Which of the 16 crystals that contain scandium reaches a minimum direct gap of 1.71 eV, within 0.10 eV? The candidates are calculated in turn with PBE, using VASP 6.6.1. The table below lists the mean nearest-neighbour distance of every candidate, taken from earlier calculations.

| candidate | structure | mean nearest-neighbour distance (Å) |
|---|---|---|
| Sc3Al4InN8 | R-3m | 2.1220 |
| ScZnInC2 | P-4m2 | 2.2741 |
| Sc4InB2N7 | Cm | 1.8691 |
| ScNbO4 | I4_1/a | 1.9385 |
| Sc2Ga3InN6 | Amm2 | 2.1125 |
| LaLuSc2O6 | P4/mmm | 2.1821 |
| YSc3Al2N6 | Pmm2 | 2.1543 |
| Sc3Al3In2N8 | Pm | 1.9903 |
| ScInCdO4 | Imma | 2.1683 |
| ScAlN2 | P-3m1 | 2.1434 |
| Sc5AlN6 | R3 | 2.0568 |
| LaSc2BO6 | R32 | 1.8036 |
| YSc2InN4 | P2/m | 2.2989 |
| Sc3GaO6 | R3 | 2.0285 |
| ScNbSi2O8 | I-4m2 | 1.7137 |
| Sc5Al3N8 | P2/m | 2.1340 |

Among crystals that contain scandium, a larger mean nearest-neighbour distance has mostly been found together with a smaller minimum direct gap in earlier results. The search makes use of this. We begin with Sc5Al3N8, which gives 0.48 eV. The value is below the target, which points to a smaller mean nearest-neighbour distance. Accordingly, Sc3Al3In2N8 (mean nearest-neighbour distance 1.9903 Å) is calculated and gives 1.72 eV. This crystal is therefore the one that was sought, and the search ends here.